Finding the biaxial strain in the (0001) plane that gives CrAgTeSe (R3m) a set density

VASP calculations with PBEsol guide the search. The target is a density of 5.725 g/cm³ for CrAgTeSe (R3m), within 0.007 g/cm³. We vary the biaxial strain in the (0001) plane. Only a fixed set of settings is available: -3, -1.5, 0, +1.5 and +3 %.

The search starts at 0 %, with a result of 5.805 g/cm³. Here stretching a crystal usually lowers its density. Our result is too high, so +1.5 % is the sensible next step. It yields 5.763 g/cm³. Fit a straight line to the last two points. It predicts the target at about +2.9 %. At +3 %, the nearest setting, we obtain 5.723 g/cm³. The search ends here. +3 % gives 5.723 g/cm³, which meets the target of 5.725 g/cm³.